Locating the thickness of a film with (001) faces at which Ir (fcc) attains a target mean nearest-neighbour distance

The aim is to find the thickness of a film with (001) faces that brings the mean nearest-neighbour distance of Ir (fcc) to 2.6617 Å with a tolerance of 0.0040 Å. Calculations are carried out at the PBEsol level in VASP. No settings other than 3.8, 7.7, 11.5 and 15.3 Å were included in the calculations.

An initial run at 3.8 Å yields 2.5814 Å. The starting setting lay at the end of the available range and produced a value that was too low. Only settings on one side are thus admissible, and 7.7 Å, tested next, gives 2.6415 Å.

Moving further in the same direction, to 11.5 Å, is required, as the last step did not go far enough. The result is 2.6622 Å. The result agrees with 2.6617 Å to within the tolerance, so the search ends here, after three runs in total.